**Biaxial strain in the (0001) plane as a control on the minimum direct gap of GaCuO2 (P6_3/mmc)**

For GaCuO2 (P6_3/mmc), the goal is a minimum direct gap of 1.457 eV within 0.008 eV, and the biaxial strain in the (0001) plane that gives it is sought through PBE calculations in FLEUR. The available settings were limited to -0.8, 0, +0.8 and +1.6 %.

With the setting at -0.8 %, the first result is 1.482 eV. A value above the target came from the very first run, which used an extreme setting. Only the settings on the opposite side are left, and 0 % is tried next, giving 1.441 eV. The search ends without a match. Settings -0.8 % and 0 % are neighbours and their results bracket 1.457 eV, yet both fall outside the tolerance. Of the two, 0 % comes closest at 1.441 eV. Linear interpolation puts the target at about -0.31 %.